## Finding the biaxial strain in the (001) plane that gives La3YO6 (Pm) a chosen volume per atom

The task is to find the biaxial strain in the (001) plane at which La3YO6 (Pm) has a volume per atom of 15.174 Å³, give or take 0.009 Å³. We use PBEsol in VASP and try one setting after another. Only -1.5, -1, -0.5 and 0 % are available as settings for the runs, and any answer must be chosen from among them.

The first run is made at 0 % and gives a value of 15.292 Å³. With a value that is too high, we can use what physics tells us to pick the next setting. In this case stretching a crystal usually gives it more volume, which points toward -0.5 %, and that setting gives 15.228 Å³. The last two runs define a straight line that crosses the target at around -0.92 %. At -1 %, the closest setting to that, the result is 15.168 Å³. That result is close enough to the target, 15.174 Å³, and the search ends after three runs.

Before moving on, let us collect the runs we have just described in one table, keeping the order in which they were done.

<table>
<tr><th>strain (%)</th><th>volume per atom (Å³)</th></tr>
<tr><td>0</td><td>15.292</td></tr>
<tr><td>-0.5</td><td>15.228</td></tr>
<tr><td>-1</td><td>15.168</td></tr>
</table>